The formation energy of Sc5GaN6 (C2/m) is to be brought to -1.59 eV/atom, within 0.03 eV/atom, by adjusting the share of Sc replaced by Al. Each run is a PET-OMAD-S calculation in UPET. Calculations are available at the following settings only: 0, 20, 60, 80 and 100 %.

At 100 %, the starting point, the result is -1.18 eV/atom.

At the extreme setting used first, the value was too high. This leaves only the settings on one side to be tried. The run at 80 % gives -1.25 eV/atom.

Since the last step helped but fell short, the setting is taken further, to 60 %, where the result is -1.33 eV/atom.

The last step went the right way but not far enough, so the next run is at 20 %, further on. It gives -1.60 eV/atom.

This falls within the tolerance of the target, so the search ends.